Screening crystals that contain nickel for a given longitudinal speed of sound

This section identifies which of 9 crystals that contain nickel reaches a longitudinal speed of sound of 8.01 km/s to within 0.09 km/s. Each candidate is calculated in turn with r2SCAN+rVV10 in the unnamed plane-wave code.

The table below gives the known mean atomic mass for every candidate.

| candidate | mean atomic mass (u) |
|---|---|
| Y2NiPtSb2 (P-4m2) | 113 |
| AlNi (CsCl type) | 43 |
| MnNiO3 (R-3) | 32 |
| InNi (CsCl type) | 87 |
| ZrNiF6 (Fm-3m) | 33 |
| Y4Ni3PtSb4 (P-43m) | 101 |
| Al3NiPt (P3m1) | 67 |
| Y4NiPt3Sb4 (P-43m) | 124 |
| YNiSb (half-Heusler) | 90 |

The choice of candidates follows a trend from earlier results for crystals that contain nickel: a higher mean atomic mass mostly comes with a lower longitudinal speed of sound.

We start with YNiSb, which gives 5.10 km/s. To raise the result, we select MnNiO3, with a lower mean atomic mass of 32 u. Its value is 8.01 km/s. It is the crystal that was looked for, and the search ends here.